# Selecting from crystals of four elements a crystal with a wanted formation energy

Which of these 9 crystals of four elements reaches a formation energy of -0.4163 eV/atom, within 0.0700 eV/atom? Candidates are calculated singly with PBEsol in SIESTA.

Below, mean nearest-neighbour distance for each candidate, taken from earlier calculations.

| candidate | mean nearest-neighbour distance (Å) |
|---|---|
| Rb2PbClF6 (Fm-3m) | 2.42 |
| Sr2H2BrCl (P4mm) | 2.69 |
| In2Ni2SnSb (P-4m2) | 2.67 |
| Mg3ZnCd2O6 (P1) | 2.00 |
| Mg2ZnSe2S (Cmc2_1) | 2.43 |
| ZrHfHg2Si2 (P-3m1) | 2.76 |
| YScIn2O6 (P-3m1) | 2.14 |
| SrCaPd8Sn4 (I422) | 2.75 |
| Ti2Nb2CN3 (Cmmm) | 2.14 |

Earlier results for crystals of four elements show that a larger mean nearest-neighbour distance mostly goes with a higher formation energy. This guides the choice.

The first candidate is Sr2H2BrCl, with a formation energy of -1.7436 eV/atom. The result is below the target, so we move to a larger mean nearest-neighbour distance and take ZrHfHg2Si2, at 2.76 Å. Result: -0.3698 eV/atom. This is the crystal sought, found after two runs.